# Determination of the biaxial strain in the (010) plane at which WMo3S8 (Pmm2) attains a specified band gap

This record addresses the following question: at which biaxial strain in the (010) plane does the band gap of WMo3S8 (Pmm2) reach 0.42 eV, within 0.02 eV? The answer is determined by calculations with optB86b-vdW in VASP 6.6.1. Prior to these calculations, all structures had been relaxed using r2SCAN+rVV10. Results exist for the settings 0, +1, +2 and +3 % only. Intermediate settings were not computed.

At 0 %, the initial calculation yields 0.90 eV. A value that is too high at the outermost setting leaves only one direction open. This was the outcome of the first run, and the search continued with +2 %, which gave 0.58 eV. From the last two points, a linear estimate puts the target at roughly +3.0 %. The nearest setting is +3 %, where the result is 0.41 eV. As the result falls within the tolerance, the search is complete.

The table below summarises the runs described above, listed in the sequence in which they were made.

\begin{tabular}{lr}
\hline
strain (\%) & band gap (eV) \\
\hline
0 & 0.90 \\
2 & 0.58 \\
3 & 0.41 \\
\hline
\end{tabular}